### Searching crystals that contain scandium for a desired volume per atom

Our target is a volume per atom of 14.595 Å³, within 0.100 Å³, among 10 crystals that contain scandium. Candidates are calculated one at a time with revPBE in VASP 6.6.1.

Below, the candidates are listed together with their known mean atomic mass.

\begin{tabular}{lr}
\hline
candidate & mean atomic mass (u) \\
\hline
Sc2AlN3 (I4/mmm) & 26.49 \\
YScGa2O6 (R3) & 36.93 \\
ScGaO3 (R32) & 32.54 \\
YSc2AlN4 (I4/mmm) & 32.73 \\
YSc2GaN4 (I4/mmm) & 38.07 \\
ScBiN2 (C2/m) & 70.49 \\
ScInN2 (C2/m) & 46.95 \\
ScPt (CsCl type) & 120.02 \\
KScHf2O6 (Amm2) & 53.70 \\
ScNbO4 (P-4m2) & 33.64 \\
\hline
\end{tabular}

Among crystals that contain scandium, a higher mean atomic mass has mostly gone together with a larger volume per atom in earlier results. This trend guides which candidate we try next.

1. Calculating ScPt first, we find a volume per atom of 18.395 Å³.
2. To bring the result down, we pick a crystal with a lower mean atomic mass, namely ScBiN2 (70.49 u), and obtain 14.598 Å³.

This meets the target of 14.595 Å³ within the tolerance, so the search ends with this crystal.